The aim is the pressure at which the mean nearest-neighbour distance of SrLi2SnS4 (I-42m) comes to 2.483 Å, within 0.002 Å. The runs use r2SCAN in the unnamed code. Only the settings 0, 1, 2 and 3 GPa can be computed.

The first run, at 0 GPa, gives 2.503 Å. It is known that pressure usually brings the atoms closer together. The value so far is too high, so the search continues with 1 GPa, which yields 2.492 Å. Drawing a straight line through the last two points puts the target near 1.8 GPa. At 2 GPa, the nearest available setting, the value is 2.482 Å. The result lies close enough to 2.483 Å, within the tolerance, and the search is complete.